**The mean nearest-neighbour distance of Mn2AlCu (Pmmm) as a function of shear strain between [010] and [100], with a search for a target value**

The question is which shear strain between [010] and [100] brings the mean nearest-neighbour distance of Mn2AlCu (Pmmm) to 2.5662 Å within 0.0007 Å. I calculate this with PBEsol in VASP 6.6.1. Only the settings 0, +0.75, +1.5 and +2.25 % can be calculated here.

I start at +2.25 %, which gives 2.5513 Å. The first run uses the setting at one end of the range and gives a value that is too low. Only settings on one side remain, so +0.75 % comes next. It gives 2.5623 Å. A straight line through the last two runs reaches the target at about +0.22 %. The nearest available setting is 0 %, which gives 2.5658 Å. It meets the target of 2.5662 Å within the tolerance, so I made no further runs.